## Biaxial strain in the (001) plane as a control on the strain normal to the plane of Ba2RuPbO6 (P4/mmm)

For Ba2RuPbO6 (P4/mmm), we search for the biaxial strain in the (001) plane that yields a strain normal to the plane of 0.7 % within 0.1 %, running SevenNet-l3i5 calculations in SevenNet. Only the settings -2.4, -1.2, +1.2 and +2.4 % enter the calculations, so the answer must come from among them.

Starting at +2.4 %, we find -1.2 %. The search now has a value that is too low. Because a crystal that is stretched in a plane usually gets thinner across it, it turns to -1.2 %, and this run produces 0.7 %. The value now falls within the tolerance, which ends the search after two runs.